### Locating a prescribed minimum direct gap among crystals that contain gallium

The task is to identify, among 15 crystals that contain gallium, one with a minimum direct gap of 1.10 eV within 0.10 eV. Calculations with r2SCAN in the unnamed code are carried out for one candidate at a time. Earlier calculations give the following values of the mean nearest-neighbour distance for the candidates.

\begin{tabular}{lr}
\hline
candidate & mean nearest-neighbour distance (Å) \\
\hline
AlGa5P6 (Cm) & 2.36 \\
NbGaO4 (C2/m) & 1.88 \\
Al3GaSb4 (R3m) & 2.67 \\
AlGaIn2AsP3 (Pmm2) & 2.44 \\
GaSb4As5 (Cm) & 2.53 \\
ZnGaTlO4 (R3m) & 1.99 \\
Mg2GaAuS4 (I-42m) & 2.35 \\
Y6AlGaN8 (C2/m) & 2.33 \\
Ga2O3 (R3m) & 1.94 \\
Ga3Fe (P4\_2/mnm) & 2.35 \\
GaInAg2Te4 (I-4) & 2.70 \\
YGaO3 (R32) & 2.06 \\
AlGaS5 (I-4) & 2.31 \\
Al3GaO6 (Cm) & 1.79 \\
AlGa2AsN2 (C222\_1) & 2.03 \\
\hline
\end{tabular}

For crystals that contain gallium, a larger mean nearest-neighbour distance has mostly been accompanied by a smaller minimum direct gap in earlier results. This relation is used to direct the search.

1. The search started from NbGaO4, for which the calculated minimum direct gap is 4.30 eV.
2. As the value is too high, the search moved to a larger mean nearest-neighbour distance, taking GaSb4As5 (2.53 Å). The outcome was 1.04 eV.

This identifies the crystal sought, and no further candidates need to be examined.